A hunt through crystals of space group P3m1 for a given maximum zone-centre phonon frequency without LO shift

Among 10 crystals of space group P3m1, we search for one with a maximum zone-centre phonon frequency without LO shift of 812 cm⁻¹, within 20 cm⁻¹, calculating each candidate in turn with PET-OMat-S in UPET. Earlier calculations already give the mean nearest-neighbour distance of each candidate, listed below.

\begin{tabular}{lr}
\hline
candidate & mean nearest-neighbour distance (Å) \\
\hline
Si5PbC6 & 1.9119 \\
AlCo2Cu & 2.4866 \\
Sr2PH & 2.7213 \\
Zr2Si3C5 & 1.9706 \\
Ta3NbCo8 & 2.4964 \\
Zn2Cd2SeS3 & 2.4414 \\
In5Ni2Ag2Bi & 2.7958 \\
Mg2HgTe2S & 2.6610 \\
Hf5TaC4 & 2.2287 \\
NbCrMo2C2 & 2.0835 \\
\hline
\end{tabular}

Among crystals of space group P3m1, a larger mean nearest-neighbour distance mostly goes with a lower maximum zone-centre phonon frequency without LO shift, according to earlier results. The search uses this to pick its next candidate. First up is Zn2Cd2SeS3, yielding 315 cm⁻¹. That is too low, so we pick a crystal with a smaller mean nearest-neighbour distance: Si5PbC6, with 1.9119 Å. It gives 918 cm⁻¹. The last two results, joined by a straight line, suggest a mean nearest-neighbour distance of about 2.0050 Å. Among those left, Zr2Si3C5 (1.9706 Å) fits best. Its result is 850 cm⁻¹. A linear estimate from the last two results points to a mean nearest-neighbour distance near 2.0034 Å. The closest candidate left is NbCrMo2C2, at 2.0835 Å, which yields 649 cm⁻¹. Here the trail runs out. To reach 812 cm⁻¹, the crystal should have a mean nearest-neighbour distance between 1.9706 Å and 2.0835 Å, judging by the results so far and the rule that steers the search. None of the remaining candidates lies in that range. The nearest result comes from Zr2Si3C5, which reaches 850 cm⁻¹.